We want the biaxial strain in the (001) plane at which CoNi2Cu (P4mm) has a density of 8.911 g/cm³, with a tolerance of 0.010 g/cm³. Each run is an EAM calculation in LAMMPS 22 Jul 2025. Runs can be done at -3, -2, -1 and 0 %, and at no other setting.

We start at -3 %. The result is 9.133 g/cm³.

At this point the result is too high. It is known that stretching a crystal usually lowers its density. Applying this, the next setting is -2 %, and the run gives 9.056 g/cm³.

The linear estimate from the last two runs is about -0.1 %. At 0 %, the nearest available setting, the result is 8.914 g/cm³.

With 8.914 g/cm³ at 0 %, the target of 8.911 g/cm³ is met.

For reference, the runs described so far are given below in the order of calculation.

| strain (%) | density (g/cm³) |
|---|---|
| -3 | 9.133 |
| -2 | 9.056 |
| 0 | 8.914 |